This page records a search among 14 oxygen vacancies for a defect formation energy of 4.3 eV (tolerance 0.1 eV). Each candidate was calculated individually with PBE as implemented in Quantum ESPRESSO. The outward shift of the neighbours of each candidate is known from earlier calculations and is listed in the table below.

\begin{tabular}{lrrr}
\hline
candidate & crystal structure & defect & mean outward shift of neighbours (Å) \\
\hline
ZrO2 & I4\_1/amd & O vacancy, cell of 29 atoms & 0.00 \\
Ga4GeO8 & C2/m & O vacancy (next to 1 Ga and 2 Ge), cell of 25 atoms & -0.10 \\
SiGeO4 & Cmmm & O vacancy (next to 2 Ge and 1 Si), cell of 23 atoms & -0.07 \\
LaYO3 & P3m1 & O vacancy (4-fold site), cell of 29 atoms & 0.00 \\
HfVO4 & Cmmm & O vacancy (next to 2 Hf and 1 V), cell of 23 atoms & 0.20 \\
BaSrTi2O6 & P4/mmm & O vacancy (site 1 of 3), cell of 29 atoms & 0.16 \\
Ir3RuO8 & Cmmm & O vacancy (site 2 of 3), cell of 23 atoms & -0.13 \\
AlGaO3 & C2/m & O vacancy (4-fold site), cell of 29 atoms & -0.13 \\
MgZn4O5 & R3m & O vacancy (site 4 of 5), cell of 29 atoms & -0.19 \\
ZnBeO2 & I-42d & O vacancy, cell of 31 atoms & 0.28 \\
GeSn3O8 & Cmmm & O vacancy (site 3 of 3), cell of 23 atoms & -0.08 \\
BaZrO3 & P4/mmm & O vacancy (site 1 of 2), +1.5\% biaxial strain in the (001) plane, cell of 29 atoms & 0.04 \\
LaYAl2O6 & R32 & O vacancy (6-fold site), cell of 39 atoms & 0.00 \\
Zr2SiGeO8 & I-4 & O vacancy (next to 1 Ge), cell of 23 atoms & -0.36 \\
\hline
\end{tabular}

The selection is guided by earlier results for oxygen vacancies: in these, a larger outward shift of the neighbours mostly goes with a higher defect formation energy.

A first calculation on the O vacancy in MgZn4O5 yields 3.7 eV. The value lies below the target. The O vacancy in Ga4GeO8, whose outward shift of the neighbours is larger at -0.10 Å, is therefore calculated next and gives 4.0 eV. The next candidate is the O vacancy in SiGeO4, selected for its larger outward shift of the neighbours of -0.07 Å, since the previous value was too low. Its result is 4.3 eV. The result falls within the tolerance, so this crystal is the one that was looked for, and the search ends after three runs.